### A search over the pressure for a target volume per atom in Li2S (antifluorite)

The question here is at which pressure the volume per atom of Li2S (antifluorite) reaches 15.10 Å³, within 0.08 Å³. Calculations with PBEsol in Quantum ESPRESSO answer it. One thing to be aware of is that the setting cannot be varied freely. Runs are possible at 0, 1.5, 3 and 6 GPa and at no other values.

A first run at 3 GPa gives 14.15 Å³. The current result is too low, and pressure lowers the volume per atom. Putting those two together, the next setting to try was 0 GPa. It gave 15.07 Å³. This result is within the tolerance, which ends the search.